# Selection from crystals that contain arsenic by band gap

Which of 10 crystals that contain arsenic has a band gap of 1.17 eV, within 0.06 eV? Candidates were calculated one at a time with RPBE in ABINIT 10.8.3. The crystal structures had been relaxed with PBEsol beforehand.

The candidates, with their mean atomic mass as already known:

| candidate | structure | mean atomic mass (u) |
|---|---|---|
| Ga4AsP3 | R3m | 55.84 |
| Al4Sb3As | Cm | 68.52 |
| Ga4Sb3As | R3m | 89.89 |
| Al4As3P | Pm | 45.46 |
| GaInAs2 | P-4m2 | 83.60 |
| Ga4As3P | Pm | 66.83 |
| Al2SbAs | P-4m2 | 62.66 |
| Ga2InAs3 | I-4m2 | 79.84 |
| Na3As2PBr2 | Fmm2 | 51.20 |
| Al3SbAs2 | P3m1 | 58.76 |

For crystals that contain arsenic, a higher mean atomic mass had mostly gone with a smaller band gap in earlier results, and this was used to decide which candidate to try.

1. Ga2InAs3 came first and gave a band gap of 0.19 eV.
2. Since the value fell short of the target, Ga4AsP3, with its lower mean atomic mass of 55.84 u, was taken next, giving 1.40 eV.
3. A straight line through the last two results put the target at a mean atomic mass of about 60.40 u. Of the candidates left, Al3SbAs2 came nearest, at 58.76 u, and gave 0.75 eV.

No untried candidate was found with a mean atomic mass between 55.84 u and 58.76 u, the range in which the results and the search rule placed the wanted crystal. The nearest value recorded was 1.40 eV, for Ga4AsP3. The search was closed at that point.